Selection of a crystal by formation energy from crystals that contain silver

Which of 11 crystals that contain silver comes to a formation energy of -0.912 eV/atom, within 0.040 eV/atom, was determined through successive r2SCAN calculations in GPAW 26.7.0, one candidate per run.

The volume per atom of each candidate is known from earlier calculations and is listed in the following table.

| candidate | volume per atom (Å³) |
|---|---|
| Al3Ag (Cu3Au type) | 16.5 |
| Ca3Ag3As2P (P-62m) | 21.0 |
| MgInAg2 (Heusler) | 18.7 |
| YAgSn (P6_3mc) | 23.8 |
| NaAgPtH4 (I-4m2) | 11.6 |
| SrAg2BiP (I4mm) | 24.3 |
| AlAg (R-3m) | 16.5 |
| BaAgAs (P6_3/mmc) | 28.0 |
| Cs2AgBiCl6 (Fm-3m) | 31.5 |
| TiAlAg (P6_3/mmc) | 16.5 |
| In6NiCu2Ag3Au3 (R3) | 19.4 |

Among crystals that contain silver, a larger volume per atom has in earlier results mostly gone with a lower formation energy, which served as a guide in choosing the next candidate. Starting with MgInAg2, the calculation gives a formation energy of -0.167 eV/atom. Too high a value calls for a larger volume per atom, so BaAgAs, with 28.0 Å³, follows and gives -0.934 eV/atom. This crystal is therefore the one that was sought, and the search ended there.